The question addressed here is which of 12 crystals of space group P3m1 that contain germanium has a Debye temperature of 587.24 K, within 10.00 K. The Debye temperature is calculated for one candidate at a time with r2SCAN in the unnamed plane-wave code. The following table lists the candidates together with their mean atomic mass, which is already known.

| candidate | mean atomic mass (u) |
|---|---|
| Si3Ge | 39.2 |
| Ge11Pb | 83.8 |
| Si4GeSn | 50.6 |
| FeCoRuGe | 72.1 |
| TiNb2GeC4 | 44.3 |
| Ge11Sn | 76.5 |
| TaNbGe | 115.5 |
| Si7Ge5 | 46.6 |
| TaWGe | 145.8 |
| Si7GeC8 | 22.8 |
| Si2Ge3Sn | 65.5 |
| SiGe7 | 67.1 |

The choice of candidates rests on earlier findings for crystals of space group P3m1 that contain germanium, according to which their mean atomic masses and Debye temperatures mostly vary in opposite directions.

The search begins with TiNb2GeC4, for which the calculation gives 468.79 K.

The value lies below the target. The next candidate is therefore Si7GeC8, with a lower mean atomic mass of 22.8 u, and its calculation yields 1103.00 K.

A straight line through the last two results places the target at a mean atomic mass of about 40.3 u. Among the remaining candidates, Si3Ge comes nearest, with 39.2 u, and gives 547.82 K.

The search ended without a match. The results obtained and the rule that guided the search indicate that the sought crystal would have a mean atomic mass between 22.8 u and 39.2 u, yet none of the remaining candidates falls within that range. The closest result was that of Si3Ge, at 547.82 K.